# Tuning the band gap of AlGaIn2O6 (P-6m2) by varying the strain along [0001] under uniaxial stress

For AlGaIn2O6 (P-6m2), a band gap of 1.476 eV is wanted, with a tolerance of 0.005 eV. The strain along [0001] under uniaxial stress is changed from run to run, and the band gap is calculated each time with LDA in GPAW. The structures were not relaxed in these calculations. They had already been relaxed with PBE. The choice of settings is limited, since a run can be set up only at -1.6, -0.8, 0, +0.8 and +1.6 %.

At 0 %, the first run gives 1.502 eV.
So far the value is too high. One run is not enough to show which way to go, so the calculation is repeated at −0.8 %, giving 1.526 eV.
The next setting is found with a straight line through the last two runs, which meets the target at about +0.87 %. At +0.8 %, the nearest setting available, a value of 1.478 eV is obtained.
The result is close enough to the target, 1.476 eV, and no further runs are needed. In total, three runs were made.